I want to find the biaxial strain in the (001) plane at which Si (diamond) has a volume per atom of 20.55 Å³, to within 0.03 Å³. The runs use PET-OMat-S in UPET. Runs are possible only at the following settings: -1, -0.5, 0, +0.5 and +1 %.

Starting at 0 %, the calculation gives 20.42 Å³. The value so far is too low. Since stretching a crystal usually gives it more volume, the next run moves to +1 %, which gives 20.67 Å³. A straight line through the last two runs reaches the target at about +0.52 %. The nearest available setting is +0.5 %, which gives 20.54 Å³. This lies within the tolerance of the target, so the search ends here.